At which biaxial strain in the (001) plane does the band gap of Si9Ge (I-4) reach 0.86 eV, within 0.02 eV? We answer this with GLLB-SC calculations in GPAW 26.7.0. The atomic positions and cell shapes were relaxed with PBEsol first. Keep in mind that runs exist for -2.4, -1.6, -0.8 and 0 % only.

At 0 %, the first calculation gives 1.01 eV.

Our first run sat at the end of the range of settings, and its value came out too high. Only settings on one side remain, so we try −0.8 % next, which gives 0.87 eV.

This lies within the tolerance of the target, so no further runs are needed.